**Search among crystals that contain oxygen for a prescribed volume per atom**

Among 8 crystals that contain oxygen, one with a volume per atom of 13.813 Å³, within 0.100 Å³, is sought. The volume per atom is calculated for one candidate at a time at the PBEsol level with VASP. The candidates are listed below together with their known mean atomic masses.

| candidate | mean atomic mass (u) |
|---|---|
| Ba3VGa3Si2O14 (P321) | 41 |
| Na2CdGeO4 (Pmm2) | 37 |
| LiNbO3 (Amm2) | 30 |
| HfSiGe2O8 (Immm) | 40 |
| HfSn3O6 (P4/mmm) | 63 |
| KYTi2O6 (Amm2) | 32 |
| Mg2ZnGeO4 (P4/mmm) | 31 |
| WTeO6 (Pmm2) | 51 |

Among crystals that contain oxygen, a larger volume per atom has mostly been found together with a higher mean atomic mass in earlier work. The selection is guided accordingly. LiNbO3 is calculated first and gives 12.266 Å³. A higher mean atomic mass is sought next because the value is too low, and Ba3VGa3Si2O14, with a mean atomic mass of 41 u, gives 13.798 Å³. This result is within the tolerance, so this crystal was identified as the one sought.